We sought the biaxial strain in the (0001) plane at which the density of Ta2Nb3N5 (P-6m2) reaches 11.17 g/cm³, within 0.02 g/cm³, using r2SCAN calculations in the unnamed code. Only the settings -2.25, -1.5, -0.75 and 0 % can be computed.

The initial run at 0 % resulted in 10.90 g/cm³. So far the result is too low. It is known that stretching a crystal usually lowers its density. The search therefore moves to -0.75 %. There the value is 11.04 g/cm³.

Drawing a straight line through the last two results gives about -1.45 % for the target. The closest setting available, -1.5 %, gave 11.17 g/cm³. This lies within the tolerance of the target value. No further runs are needed.